# Selecting a crystal with a target work function from sheets that contain molybdenum

Calculations with PBE in CP2K 2026.2 are used to search 13 sheets that contain molybdenum for one whose work function comes to 4.8 eV, allowing a deviation of 0.1 eV, with one candidate calculated at a time. The mean nearest-neighbour distance of each candidate, known from earlier calculations, is listed in the following table.

```
candidate   mean nearest-neighbour distance (Å)
TiMoS4                                     2.42
ZrMoSe4                                    2.62
CoMoSe2S2                                  2.36
TaMoSe2S2                                  2.48
NbMoO4                                     2.05
MoSeS                                      2.47
TaMoTe2S2                                  2.57
MoSnS4                                     2.46
VMoS4                                      2.37
ReMoSe2S2                                  2.44
TiMoTe2Se2                                 2.63
Ta4MoS10                                   2.45
WMoS4                                      2.41
```

Earlier results for sheets that contain molybdenum show that those with a larger mean nearest-neighbour distance mostly have a smaller work function, and this trend guides the choice of candidates.

Starting with TaMoTe2S2, the calculation gives a work function of 4.5 eV.

Since this is too low, a crystal with a smaller mean nearest-neighbour distance is taken next: MoSeS, with a mean nearest-neighbour distance of 2.47 Å, which gives 4.8 eV.

This crystal is therefore the one that was sought, and the search ends here.